**Maximum zone-centre phonon frequency without LO shift across crystals of three elements**

I used r2SCAN in the unnamed plane-wave code to find which of 8 crystals of three elements reaches a maximum zone-centre phonon frequency without LO shift of 328 cm⁻¹. The tolerance was 8 cm⁻¹, and each run covered one candidate. Each candidate's volume per atom is known from earlier calculations, as follows:

| candidate | volume per atom (Å³) |
|---|---|
| LaRh3Si2 (P6/mmm) | 16.597 |
| BaTiO3 (cubic perovskite) | 12.743 |
| Hg2SeS (P3m1) | 27.773 |
| Al3CoCu (P3m1) | 13.864 |
| Ta3NbC4 (P4/mmm) | 11.140 |
| MgGeBi2 (I-42d) | 34.397 |
| Al2Ga3P5 (Imm2) | 20.383 |
| Sc2GaCo (P4/mmm) | 17.263 |

Earlier results for crystals of three elements show that those with a larger volume per atom mostly have a lower maximum zone-centre phonon frequency without LO shift. I used that to choose among the candidates.

The first candidate is BaTiO3. Its maximum zone-centre phonon frequency without LO shift comes out as 470 cm⁻¹. That is too high. So the next candidate has a larger volume per atom: Al2Ga3P5, at 20.383 Å³. It gives 451 cm⁻¹. Too high, so I picked Hg2SeS, whose volume per atom is larger at 27.773 Å³. Its result is 268 cm⁻¹. The short answer is that the search found nothing. In total it took three runs. Based on what we computed and on the search rule, the volume per atom we need lies between 20.383 Å³ and 27.773 Å³. I went through the candidates we had not tried yet. None of them has a volume per atom in that range. The best we got was 268 cm⁻¹, for Hg2SeS.